### Reaching a target volume per atom in YSb (rock salt) by adjusting the share of Sb replaced by P

Using PBEsol in VASP 6.6.1, we look for the share of Sb replaced by P that brings the volume per atom of YSb (rock salt) to 24.201 Å³, with a tolerance of 0.300 Å³. The available settings are limited to 0, 33.3, 66.7 and 100 %.

The first calculation is done at 0 %. It comes out at 28.636 Å³.

The value from the first run, made at one end of the range of settings, is too high. The remaining candidates all lie on one side of it. Taking 66.7 % next, we get 24.136 Å³.

The result is close enough to the target, so we are done after two runs.